The lattice parameter a of FeS (single layer) should reach 3.6040 Å, within 0.0090 Å. The share of Fe replaced by Ni needed for this is found by PBE calculations in GPAW. Calculations are available only at 0, 50, 75 and 100 %.

The run at 50 % comes first and gives 3.6727 Å.

Since the value is too high and one point gives no direction, 100 % is tried next, giving 3.7867 Å.

A straight line through the two latest results meets the target near 20 %, so 0 % is run next. It gives 3.6015 Å.

The result is within tolerance, which ends the search after three runs.